Finding the share of Mg replaced by Zn that gives MgSe (rock salt) a target volume per atom

Runs with PBE in the unnamed code are used to find the share of Mg replaced by Zn at which the volume per atom of MgSe (rock salt) equals 20.9 Å³ within 0.1 Å³. Calculations are available only at the following settings: 0, 25, 50, 75 and 100 %.

Starting at 25 %, the run gives 20.5 Å³. Since the result is too low and one run cannot tell the direction, a second run follows at 75 %. It gives 19.8 Å³. The direction was wrong. Going to the other side, to 0 %, gives 20.9 Å³. After three runs, the setting 0 % gives 20.9 Å³ and meets the target of 20.9 Å³.